The question is which of 10 sheets that contain vanadium has a work function of 6.0 eV, within 0.1 eV. The work function is calculated with r2SCAN in VASP, for one candidate at a time. The table below lists the mean nearest-neighbour distance of each candidate. These values come from earlier calculations.

```
candidate	mean nearest-neighbour distance (Å)
V2PTe2	2.50
VCl3	2.38
VWSe4	2.51
HfVSe2S2	2.48
VSe2	2.50
VTe2	2.73
HfVTeSeS2	2.52
HfVTe2S2	2.56
VBr3	2.54
VF3	1.95
```

Among sheets that contain vanadium, the mean nearest-neighbour distance and the work function mostly move in opposite directions. So a larger mean nearest-neighbour distance points to a smaller work function. This guides the next choice.

First, VCl3 is calculated. The result is 6.4 eV.

This is too high. So the next candidate should have a larger mean nearest-neighbour distance. It is HfVTeSeS2, with a mean nearest-neighbour distance of 2.52 Å. It gives 5.6 eV.

On a straight line through the last two points, the target lies at a mean nearest-neighbour distance of about 2.45 Å. HfVSe2S2, with 2.48 Å, is nearest among those left. Its result is 6.0 eV.

This is the crystal that was looked for. The search ends here.